The aim is a lattice parameter a of 4.4863 Å (tolerance 0.0500 Å) for BP (zinc blende), to be reached by varying the share of B replaced by Ga. Calculations use PET-OMAD-S in UPET. Only the settings 0, 25, 75 and 100 % are admissible for the calculations.

The first run, at 25 %, gives 4.7593 Å. This is too high, and one run does not show which direction lowers it. A second run at 0 % gives 4.5189 Å. This value falls inside the tolerance, which concludes the search.